I sought the strain along [001] under uniaxial stress at which the density of Ta2W2Mo (Fmm2) comes to 16.63 g/cm³ with a tolerance of 0.01 g/cm³, running EAM calculations in LAMMPS 22 Jul 2025 at several settings. Calculations are available only at the following settings: -2.4, -1.6, -0.8 and 0 %.

The first run, at -2.4 %, gives 16.68 g/cm³. It is known that stretching a crystal usually lowers its density. With the current value too high, this points me towards -1.6 %, where the result is 16.63 g/cm³. This meets the target of 16.63 g/cm³ within the tolerance, which concludes the search.